Selecting among crystals of space group Amm2 by minimum direct gap

There are 14 crystals of space group Amm2 to choose from. We look for one with a minimum direct gap of 4.23 eV, within 0.10 eV, calculating one candidate at a time with rev-vdW-DF2 in Quantum ESPRESSO.

Previous calculations supply the formation energy for all candidates. They are listed below.

```
candidate   formation energy (eV/atom)
GaBAsN                          −0.239
Sn6Se5S                         −0.483
InAgBrCl                        −0.674
SnPbSeS                         −0.525
MoSiH4N2                         0.057
NbAlF8                          −3.230
NbInF8                          −2.860
AlBAsN                          −0.545
Al3B5N8                         −0.968
In2BrCl                         −0.923
SnPbTeS                         −0.369
BSbN2                           −0.273
MgPb5Se2S4                      −0.652
ScNbF8                          −3.444
```

Among crystals of space group Amm2, a higher formation energy has in earlier results mostly gone together with a smaller minimum direct gap. The search draws on this tendency. The first candidate is BSbN2. Its minimum direct gap comes out as 1.63 eV. This is too low, so a crystal with a lower formation energy comes next. It is NbInF8, with a formation energy of −2.860 eV/atom, and it gives 3.94 eV. A linear estimate gives a formation energy of about −3.185 eV/atom for the target. Of the candidates left, NbAlF8 lies closest, at −3.230 eV/atom. It gives 4.23 eV. This value is close enough to the target of 4.23 eV. The search among the crystals ends here.